In this exercise we look for the strain along [100] under uniaxial stress at which In4Sb2AsP (Pm) has a mean nearest-neighbour distance of 2.6763 Å, within 0.0006 Å. The calculations are done with PBE in VASP. The setting cannot be varied freely here, because results can be obtained at -2, -1, 0, +1 and +2 % and at no other values.

Our first run is made at 0 %, and it gives 2.6814 Å. So far the value is too high. Since stretching a crystal usually moves its atoms apart, the next setting should lie on the side that corrects this, and we therefore try -2 %, which gives 2.6762 Å. Since this is close enough to the target of 2.6763 Å, no further runs are needed.